Which strain along [11-20] under uniaxial stress gives Mo2TeSeS2 (P3m1) a uniaxial stress of 1.65 GPa, within 0.30 GPa? Runs with PET-MAD-S 1.6+D3(BJ) in UPET settle the question. Calculations are available only at the following settings: -2, -1, +1 and +2 %.

The first run, at +2 %, gives 3.33 GPa.

The value so far is too high. Since more stretching needs more tensile stress, the next run uses +1 %, which gives 1.69 GPa.

The result meets the target of 1.65 GPa within the tolerance, so no further run is needed. The search took two runs.